Finding the biaxial strain in the (001) plane at which Ni2Pd2SiGe3 (Pm) has a desired volume per atom

The aim was to find the biaxial strain in the (001) plane at which Ni2Pd2SiGe3 (Pm) attained a volume per atom of 14.55 Å³ within 0.03 Å³. Calculations were performed with MACE-MPA-0 in MACE 0.3.16. Only the settings -2, -1, 0, +1 and +2 % were available for the calculations.

The first run, at 0 %, gave 14.60 Å³.

Because stretching a crystal usually gives it more volume and the last result was too high, the search proceeded to −1 %. This run gave 14.46 Å³.

The results for −1 % and 0 %, adjacent among the available settings, enclosed the target of 14.55 Å³, but both missed the tolerance. With 14.60 Å³, 0 % was the closer of the two. A linear estimate between them located the target near −0.4 %.